We look for the share of O replaced by S that brings the density of Sr2CuO3 (Immm) to 4.285 g/cm³ (tolerance 0.070 g/cm³), calculating with MACE-MPA-0 in MACE 0.3.16. Runs are restricted to 0, 33.3, 66.7 and 100 %, and no other settings can be requested.

The search begins at 0 %, with a result of 5.311 g/cm³. 33.3 % is tried next and gives 4.556 g/cm³. It was the only direction left, because the first run used an extreme setting and its value was too high.

This moves toward the target without reaching it. Going on to 66.7 % gives 4.269 g/cm³. With this result inside the tolerance, the search is complete. Between the runs, exactly 4.285 g/cm³ corresponds to about 64.8 %.

The following table gives every run from this page in the order it was made.

\begin{tabular}{lr}
\hline
share replaced (\%) & density (g/cm³) \\
\hline
0 & 5.311 \\
33.3 & 4.556 \\
66.7 & 4.269 \\
\hline
\end{tabular}